The question is which of 10 crystals that contain silicon has a density of 5.0 g/cm³, within 0.2 g/cm³. We calculate the density one candidate at a time, with r2SCAN in the unnamed plane-wave code.

The mean atomic mass is already known for each candidate, as listed below.

| candidate | structure | mean atomic mass (u) |
|---|---|---|
| MnAlCoSi | F-43m | 42 |
| Co3Ni2Si10 | C2/m | 38 |
| HfTiSi4 | C2/m | 56 |
| Ti2NiRuSi2 | P2_1/m | 52 |
| Al2SiO5 | C2/c | 20 |
| Ta5Si3 | P6_3/mcm | 124 |
| SiGeO4 | F-43m | 27 |
| HfNbSi | Ima2 | 100 |
| Si3GeSn2 | F222 | 66 |
| ZnGa2SiAs4 | I-42m | 67 |

Earlier results for crystals that contain silicon show that those with a higher mean atomic mass mostly have a higher density, and this guides the choice.

For MnAlCoSi, the first candidate, the density is 6.4 g/cm³. Since the value is too high, we pick a candidate with a lower mean atomic mass. That is SiGeO4, at 27 u, which yields 2.4 g/cm³. The straight line through the two most recent results meets the target at a mean atomic mass near 37 u. So Co3Ni2Si10 is next, at 38 u, and it gives 5.0 g/cm³. So this is the crystal in question, and no further candidates need to be checked.